Which biaxial strain in the (010) plane brings the density of Na6LiAgS4 (C2/m) to 2.362 g/cm³, within 0.005 g/cm³? Calculations with PBEsol in VASP 6.6.1 can answer this. Runs are possible at -2, -1, 0, +1 and +2 % and at no other settings.

At 0 %, the calculation gives 2.315 g/cm³. At this point the result is too low. It is known that stretching a crystal usually lowers its density, so the search moves to -1 %. This gives 2.339 g/cm³. A straight line through the last two runs reaches the target at about -2.0 %. The nearest available setting is -2 %, which gave 2.364 g/cm³. With the result inside the tolerance, the search stops at this point.